Here is our question. Which of 13 crystals that contain zinc has a band gap of 1.6 eV, within 0.1 eV? We calculate the band gap for one candidate at a time, using MS2 in GPAW. All structures had been relaxed in advance. That relaxation used PBEsol, a different method.

The table below lists the mean atomic mass of every candidate. These values are already known.

```
candidate     structure  mean atomic mass (u)
ZnCd2Se3          I-4m2                  87.9
ZnBeS2             P3m1                  34.6
ZnS            wurtzite                  48.7
Zn5PbS6            P3m1                  60.5
MgZnHg2Se4         Pmm2                 100.8
MgZnGe2O6            R3                  33.1
MgZn2CdSe2S2       P3m1                  61.2
Mg3ZnO4           Pm-3m                  25.3
ZnHgTeSe            R3m                 118.1
ZnO            wurtzite                  40.7
ZnTe             P6_3mc                  96.5
ZnAg2Sn         Heusler                 100.0
Sc4ZnGa2Ru         R-3m                  60.7
```

Earlier work on crystals that contain zinc gives us a hint. If the mean atomic mass is higher, the band gap is mostly smaller. We follow this hint when choosing.

Let us begin with MgZnHg2Se4. Its band gap is 0.5 eV. The result is below what we want. We turn to MgZn2CdSe2S2, which has a lower mean atomic mass of 61.2 u. Its calculation gives 1.8 eV. The target is lower than this. We move to a crystal with a higher mean atomic mass. That is ZnTe, at 96.5 u. The result is 1.6 eV. This crystal fits. The search is over.